Selecting from films with (0001) faces by ionisation energy

The target is an ionisation energy of 5.861 eV, within 0.200 eV. The candidates are 9 films with (0001) faces. Each run uses PBE in Quantum ESPRESSO 7.5 on one candidate.

Previous calculations provide the mean nearest-neighbour distance of all candidates. The table below lists them.

```
candidate      crystal structure                    film  mean nearest-neighbour distance (Å)
GeO2(0001)                P3_121                   9.6 Å                               1.7573
Si2SeO3(0001)                  –  7 Å, Se at the surface                               1.7006
Li3Sb(0001)             P6_3/mmc                  16.7 Å                               2.6807
Si3N4(0001)               P6_3/m                   5.9 Å                               1.6691
MgSiO3(0001)                 R-3                  13.7 Å                               1.8235
SiO2(0001)                P3_221                   7.4 Å                               1.5900
Y2O3(0001)                  R-3c                   7.6 Å                               2.1642
Ge3N4(0001)               P6_3/m                   7.8 Å                               1.8126
Rh2S3(0001)                 R-3c                  10.6 Å                               2.2966
```

The choice of candidates is guided by earlier results. For films with (0001) faces, those with a larger mean nearest-neighbour distance mostly have a lower ionisation energy.

Candidate 1 is Si3N4(0001), with an ionisation energy of 6.149 eV.

Too high a value calls for a larger mean nearest-neighbour distance. The next candidate is Si2SeO3(0001), at 1.7006 Å. The result is 6.413 eV.

For Si2SeO3(0001), the value went the wrong way. The mean nearest-neighbour distance alone does not decide the outcome. The search continues. Since the result is too high, I moved to a crystal with a larger mean nearest-neighbour distance, namely Ge3N4(0001) (1.8126 Å), which gives 5.934 eV.

This is within the tolerance. This crystal is the one sought.